The question is at what share of Nb replaced by Ta the density of Nb2GeSe (Imm2) reaches 9.94 g/cm³, to within 0.20 g/cm³. It is answered by calculations with PBE in GPAW 26.7.0. Only 0, 25, 50, 75 and 100 % are on offer as run settings.

A first calculation at 75 % comes out at 10.98 g/cm³. As the value is too high and a single run gives no direction, the next run is at 50 %. It comes out at 9.94 g/cm³. With 9.94 g/cm³ at 50 %, the target of 9.94 g/cm³ is met, and the search ends after two runs.